Goal: among 10 crystals that contain magnesium, find one whose elastic constant C12 is 137 GPa, allowing 4 GPa either way. We run SevenNet-l3i5 in SevenNet 0.13.0 for one candidate at a time. Earlier calculations give the formation energy for each candidate:

| candidate | structure | formation energy (eV/atom) |
|---|---|---|
| MgZn4Te2Se3 | R3m | -0.66 |
| Mg3ZnSe4 | Pm-3m | -1.01 |
| MgZnSiGeP4 | I-4 | -0.32 |
| MgHf2ZnO6 | R3 | -2.89 |
| MgZnTe2 | P3m1 | -0.67 |
| Mg3ScGaO6 | R3m | -2.67 |
| Mg2ZrHfO6 | P4/mmm | -2.52 |
| Mg4SiSnO8 | P3m1 | -2.40 |
| Mg3Cd3SeS5 | P3m1 | -1.00 |
| MgZn2SnO4 | P3m1 | -1.57 |

Earlier results for crystals that contain magnesium show that those with a higher formation energy mostly have a lower elastic constant C12. We use that to pick the next candidate.

1. First up is MgZnSiGeP4, with an elastic constant C12 of 57 GPa.
2. The result is below the target, so we move to a lower formation energy and try Mg4SiSnO8, at -2.40 eV/atom. It gives 80 GPa.
3. Since that falls short, we go for a lower formation energy. MgHf2ZnO6, with a formation energy of -2.89 eV/atom, gives 135 GPa.

So this crystal matches within the tolerance, and the search stops here.